At what thickness of a film with (10-10) faces does HfNbAlC (P-3m1) have a density of states near the Fermi level of 0.59 states/eV per atom, within 0.01 states/eV per atom? PBE runs in the unnamed plane-wave code are used to find out. The available settings are 5.5, 8.3, 11.1 and 13.9 Å, and nothing in between can be run.

Starting at 5.5 Å yields 0.72 states/eV per atom.

Already at an end of the range, the first run gave a value that is too high. That leaves settings on one side only. Next is 8.3 Å, which gives 0.62 states/eV per atom.

Going the same way, the search continues at 11.1 Å. Result: 0.59 states/eV per atom.

That is within the tolerance of the target, so the search ends.